Determination of the pressure that yields a target mean nearest-neighbour distance in Al2PN (P3m1)

The aim is to identify the pressure for which Al2PN (P3m1) exhibits a mean nearest-neighbour distance of 2.0124 Å within 0.0030 Å. The calculations employ PET-OMat-S as implemented in UPET 0.3.1. The set of settings at which runs were possible comprises 0, 5, 10 and 15 GPa and no others.

The search starts at 10 GPa and returns 1.9935 Å. The current value is too low. As pressure usually brings the atoms closer together, the appropriate next setting is 0 GPa, for which the calculation returned 2.0375 Å. A straight line through the last two runs reaches the target at approximately 5.7 GPa. The nearest available setting, 5 GPa, gives 2.0136 Å. With this result inside the tolerance, the search is complete after three runs in total.

For reference, the complete sequence of runs is given in the following table.

\begin{tabular}{lr}
\hline
pressure (GPa) & mean nearest-neighbour distance (Å) \\
\hline
10 & 1.9935 \\
0 & 2.0375 \\
5 & 2.0136 \\
\hline
\end{tabular}